### Pressure that gives FeNi (P4/mmm) the wanted density

For FeNi (P4/mmm), the density depends on the pressure. This search finds the pressure that gives a density of 9.093 g/cm³, within 0.010 g/cm³. The calculations are done with PBEsol in VASP. The available settings are limited to 0, 1.5, 3 and 6 GPa.

A first calculation is made at 0 GPa. It returns 8.847 g/cm³.

The value so far is too low. Since pressure raises the density, the next setting is taken from the side this points to. That setting is 3 GPa. It gives 8.976 g/cm³.

The linear estimate through the two latest points is 5.7 GPa. Rounded to an available setting, this is 6 GPa. The calculation there gives 9.097 g/cm³.

The result 9.097 g/cm³ at 6 GPa meets the target. In total, three runs were made.

The table that follows gives all runs in the sequence in which they were carried out.

| pressure (GPa) | density (g/cm³) |
|---|---|
| 0 | 8.847 |
| 3 | 8.976 |
| 6 | 9.097 |